### Finding the share of Te replaced by Se that gives ZnCdTe2 (R3m) the right lattice parameter a

At what share of Te replaced by Se does ZnCdTe2 (R3m) arrive at a lattice parameter a of 4.182 Å, give or take 0.020 Å? The search below answers this with LDA calculations in VASP. Because runs can only be performed at 0, 25, 50, 75 and 100 %, the question comes down to choosing among these settings.

A first calculation at 0 % yields 4.404 Å. The search began at the edge of the range, where the result turned out too high. That narrowed the options to settings on one side only, and the following run, with 50 %, gives 4.244 Å. A linear estimate from the last two runs points to roughly 69 %, so the next run uses the nearest available setting, 75 %, and yields 4.170 Å. This result is close enough to the target of 4.182 Å, and the search stops.

The table below lists every run described above, in the order in which it was carried out.

<table>
<tr><th>share replaced (%)</th><th>a (Å)</th></tr>
<tr><td>0</td><td>4.404</td></tr>
<tr><td>50</td><td>4.244</td></tr>
<tr><td>75</td><td>4.170</td></tr>
</table>